**Matching a target maximum atomic spin moment within films that contain chromium**

Among 12 films that contain chromium, we searched for one with a maximum atomic spin moment of 2.7 μB, within 0.1 μB, calculating the maximum atomic spin moment with PBEsol in the unnamed code for one candidate at a time.

The following table lists the candidates together with their mean nearest-neighbour distance, taken from earlier calculations.

```
candidate	crystal structure	film	mean nearest-neighbour distance (Å)
Ti2Cr2BiSb3(10-10)	–	14 Å, Bi at the surface	2.715
NaCrS2(11-20)	R-3m	8.8 Å	2.438
CrIn2TeO8(010)	Cmmm	3.4 Å	1.976
CrTe(11-20)	NiAs type	8.1 Å	2.693
VCr2As2I2(001)	C2/m	6.1 Å	2.567
CrFe2(10-10)	P-3m1	10.3 Å	2.361
Hf2CrCN2(11-20)	P3m1	9.5 Å	2.059
Y4CrNi3(001)	–	11 Å, Cr at the surface	2.657
ZrCrCN(11-20)	P3m1	6.0 Å	1.905
VCrAs2(110)	Pmc2_1	14.4 Å	2.378
BaCr2As2(101)	I4/mmm	11.4 Å	2.565
NaCrSe2(11-20)	R-3m	7.4 Å	2.545
```

Among films that contain chromium, a larger mean nearest-neighbour distance had mostly gone with a larger maximum atomic spin moment in earlier results, and this was used to select the next candidate.

The search started with CrTe(11-20) and obtained 3.4 μB.

The result exceeded the target, so a candidate with a smaller mean nearest-neighbour distance was calculated next. For NaCrS2(11-20), with 2.438 Å, the result was 2.7 μB.

The search among crystals ended here, as this candidate matched the target within the tolerance.